## A worked example: setting the lattice parameter c of Ru (hcp) through the share of Ru replaced by Pt

Our question concerns Ru (hcp): for which share of Ru replaced by Pt is its lattice parameter c equal to 4.3680 Å, within a tolerance of 0.0200 Å? We answer it by calculation, using VASP with PBEsol. The calculations can be carried out only at the following settings: 0, 25, 50, 75 and 100 %.

To begin with, we try 50 %, and the result is 4.4304 Å.

The result exceeds the target. With only one point, the right direction is unknown, so a second calculation follows at 25 %. It gives 4.3113 Å. The search ends without a setting that meets the tolerance. The target of 4.3680 Å lies between the results for 25 % and 50 %, which are neighbouring settings, but neither result is close enough. The closer of the two is 25 %, with 4.3113 Å. A straight line between the two results reaches the target at about 37 %.